This search looks for the share of Al replaced by Sb at which the lattice parameter c of Al2Cu (I4/mcm) equals 5.113 Å, to within 0.010 Å. All runs are done with HSE06 in the unnamed plane-wave code. A run can be set up at 0, 3.12, 6.25 and 25 %, but not at any other setting.

At 6.25 %, the first value is 4.939 Å. Too low so far. To learn the direction, a second run is made at 25 %, giving 5.116 Å.

This result is close enough to the target, so no further run is needed. An interpolation between the runs puts exactly 5.113 Å at about 24.68 %.